**The strain along [001] under uniaxial stress at which SnSeS (P2/m) reaches a target minimum direct gap**

We sought the strain along [001] under uniaxial stress at which the minimum direct gap of SnSeS (P2/m) reaches 0.78 eV, within 0.02 eV, using PBE+D3 calculations in CP2K. Runs can be performed at 0, +1, +2 and +3 %, and at no other setting.

The starting point was +2 %, which gave 0.73 eV. Since one run alone gives no direction and the value was too low, a second run followed at +1 %. It yielded 0.82 eV. No available setting meets the tolerance. The results for +1 % and +2 %, two adjacent settings, lie on either side of 0.78 eV. The better of these is +1 %, giving 0.82 eV. Interpolating linearly between them, the target would be reached at about +1.4 %.